Using SevenNet-0 in SevenNet, we calculate the volume per atom of 14 crystals of space group R3m one by one until one reaches 11.5 Å³, within 1.0 Å³. The following table gives the known mean atomic mass of every candidate.

| candidate | mean atomic mass (u) |
|---|---|
| NaVS2 | 34.51 |
| Nb3AlRu8 | 92.86 |
| MnHgS2 | 79.91 |
| AlGaO3 | 28.94 |
| GaIn6Sb7 | 115.07 |
| Zn2TeSe | 84.33 |
| ZnCd4Te4Se | 110.44 |
| AlGa2InSb4 | 96.04 |
| VWCN | 65.20 |
| YSc2Ga2N5 | 38.83 |
| Sc3AlInN5 | 34.67 |
| Al4SbAs3 | 56.81 |
| Zn4CdS5 | 53.42 |
| YAlN2 | 35.98 |

Earlier data on crystals of space group R3m show a tendency that helps here. Those with a higher mean atomic mass mostly also have a larger volume per atom, and the next candidate is chosen accordingly.

The first calculation, for GaIn6Sb7, gives a volume per atom of 35.6 Å³. That is too high, so the next candidate has a lower mean atomic mass: Sc3AlInN5, with 34.67 u. It gives 11.1 Å³. This is close enough to 11.5 Å³, so this crystal is the answer to the search.